The aim is to set the biaxial strain in the (001) plane so that ScRu (CsCl type) reaches a strain normal to the plane of −0.224 %, to within 0.060 %. Calculations with PET-MAD-S 1.6 in UPET are used for this. Only a fixed set of settings is allowed: -1, -0.5, +0.5 and +1 %.

We start at +1 %. The result is −0.572 %. So far the value is too low. Since a crystal that is stretched in a plane usually gets thinner across it, the search moves to +0.5 %. The result is −0.264 %. The target is met, so the search finishes.